Using SIESTA 5.4.2 with vdW-DF-cx, we calculate the maximum zone-centre phonon frequency without LO shift of 8 crystals of space group R3m one at a time until one comes within 30.0 cm⁻¹ of 155.7 cm⁻¹.

The mean atomic mass is already known for each candidate and is listed below.

| candidate | mean atomic mass (u) |
|---|---|
| AlAgPCl | 50.3 |
| Mg2PCl | 28.8 |
| MgHgTeSe | 107.9 |
| BN | 12.4 |
| Mg2PBr | 39.9 |
| Mg2PI | 51.6 |
| HgPbTeSe | 153.6 |
| KAlNCl | 28.9 |

For crystals of space group R3m, a higher mean atomic mass has mostly gone along with a lower maximum zone-centre phonon frequency without LO shift in earlier results. That trend guides which candidate to try.

First up is KAlNCl, which gives 933.2 cm⁻¹. Too high, so a higher mean atomic mass is called for. The next choice is HgPbTeSe, at 153.6 u, and it yields 151.0 cm⁻¹. So this crystal is the one sought, found in two runs.